**Adjusting the share of Sc replaced by Al to bring ScN (rock salt) to a target band gap**

The task is to find the share of Sc replaced by Al for which the band gap of ScN (rock salt) equals 0.471 eV, allowing 0.100 eV. Runs are done with LDA in VASP 6.6.1. The available settings are 0, 25, 50, 75 and 100 %. No runs are possible between or beyond them.

First run at 0 %: 0.000 eV. A value below the target at the end of the range leaves only one direction open. The run with 25 % comes next and gives 0.182 eV. From a linear estimate the target lies at about 65 %. The run at 75 %, as near as is available, gives 1.863 eV. Target bracketed by 25 % and 75 %. Run at 50 % in between gives 0.484 eV. This is close enough to 0.471 eV, so the search ends here, after four runs. For exactly 0.471 eV, interpolation between the runs gives a setting of about 48.9 %.